We seek the pressure at which MgB2 (P6/mmm) has a volume per atom of 8.7 Å³. A deviation of 0.1 Å³ is accepted. The volume per atom is calculated with PET-OMat-S, using UPET 0.3.1. Runs are possible at 0, 5, 10 and 20 GPa, and at no other setting.

At 0 GPa, the starting point, the value is 9.6 Å³. So far the result is too high. It is known that pressure lowers the volume per atom. The search therefore moves to 10 GPa. The value there is 9.1 Å³.

Drawing a straight line through the last two points, we expect the target near 18.0 GPa. The run at 20 GPa, the nearest setting, gives 8.6 Å³. The target is reached at 20 GPa, with 8.6 Å³. In total, three runs were needed.